**Search over number of layers for a prescribed minimum direct gap of CdI2 (CdI2 type)**

The question is at which number of layers the minimum direct gap of CdI2 (CdI2 type) equals 1.967 eV, to within 0.020 eV. It is answered by LDA+SOC calculations carried out in GPAW 26.7.0. Structures used in these calculations had been relaxed with r2SCAN+rVV10. Runs are available only at the following settings: 1, 2, 3 and 4 layers.

First run: setting 4 layers, result 1.908 eV. The first run used a setting at one end of the available range and gave a value below the target. Only settings on one side remain. The next run uses 2 layers and gives 2.058 eV. With the target between the values at 2 layers and 4 layers, the setting 3 layers is tried. It gives 1.958 eV. The tolerance is met. No further runs are made.

Summary of all runs, in the order carried out:

```
layers  minimum direct gap (eV)
4                         1.908
2                         2.058
3                         1.958
```